The question here is at which biaxial strain in the (0001) plane the Fermi velocity of WN (wurtzite) reaches 4.146 ×10⁵ m/s, within 0.020 ×10⁵ m/s. We answer it with LDA calculations in Elk 10.4.9. The atomic positions and cell shapes were relaxed in advance, using PBEsol. The available settings are limited to -3.6, -2.4, -1.2 and 0 %.

The first calculation is done at 0 %. It comes out at 4.019 ×10⁵ m/s. The first run already used a setting at one end of the range, and its result came out too low. That leaves only the settings on one side, so the next run uses -2.4 %, which gives 4.282 ×10⁵ m/s. From a straight line through the previous two runs, the estimate is about -1.2 %. The next run is at -1.2 %, as near to it as we can get, giving 4.142 ×10⁵ m/s. This is close enough to the target, and no further runs are needed.